The question here is which pressure gives TiNbO4 (P-4m2) a density of 5.679 g/cm³, within 0.009 g/cm³. It is answered by a series of PBEsol calculations in Quantum ESPRESSO. Calculations are available only at the settings 0, 1.5, 3 and 6 GPa.

A first calculation at 6 GPa gives a value of 5.820 g/cm³.
It is established that pressure raises the density. Since the value so far is too high, the search moved to 1.5 GPa, where the calculation gave 5.683 g/cm³.
That result is within the tolerance, and the search is complete after two runs.